**Screening crystals of space group Pmm2 by maximum zone-centre phonon frequency without LO shift**

To identify, among 9 crystals of space group Pmm2, a crystal with a maximum zone-centre phonon frequency without LO shift of 441 cm⁻¹ to within 10 cm⁻¹, PBEsol calculations in VASP are carried out for one candidate after another.

The mean nearest-neighbour distance of every candidate is already known from previous calculations. The values are as follows.

\begin{tabular}{lr}
\hline
candidate & mean nearest-neighbour distance (Å) \\
\hline
BaHf2SnO6 & 2.1512 \\
Ta2WMoP4 & 2.4653 \\
Sr2ScNbO6 & 2.0974 \\
AlGaSbN & 2.1355 \\
Al2GaBSb4 & 2.5415 \\
Al2In2Sb3P & 2.5779 \\
Al8As7P & 2.4373 \\
GaIn3Sb2AsP & 2.5780 \\
TiMoN2 & 2.1305 \\
\hline
\end{tabular}

Earlier results for crystals of space group Pmm2 show that those with a larger mean nearest-neighbour distance mostly have a lower maximum zone-centre phonon frequency without LO shift, and this guides the choice of candidate. Starting with GaIn3Sb2AsP, one obtains a maximum zone-centre phonon frequency without LO shift of 298 cm⁻¹. As the result falls short of the target, the next candidate should have a smaller mean nearest-neighbour distance. Al8As7P, with 2.4373 Å, yields 415 cm⁻¹. The next candidate, BaHf2SnO6, has a smaller mean nearest-neighbour distance, namely 2.1512 Å, since the last result was too low. Its value is 730 cm⁻¹. No crystal meeting the target of 441 cm⁻¹ was found. On the basis of the results and of the rule by which candidates were chosen, its mean nearest-neighbour distance ought to lie between 2.1512 Å and 2.4373 Å. None of the untried candidates falls there, and the closest result, that of Al8As7P, was 415 cm⁻¹.